**Tuning the lattice parameter a of AlN (wurtzite) by adjusting the share of N replaced by C**

The question here is at which share of N replaced by C the lattice parameter a of AlN (wurtzite) reaches 3.1205 Å, within 0.0020 Å. We answer it with r2SCAN calculations in VASP. The calculations are restricted to the following settings: 0, 4.17, 6.25 and 12.5 %.

A first calculation at 6.25 % gives a value of 3.1268 Å. The value is above the target. Since one run alone does not indicate the direction, we try 12.5 %, which gives 3.1420 Å. Drawing a straight line through the two most recent points gives roughly 3.7 % for the target. The closest setting we can use is 4.17 %, and it yields 3.1194 Å. The result is close enough to the target of 3.1205 Å, and the search stops after three runs.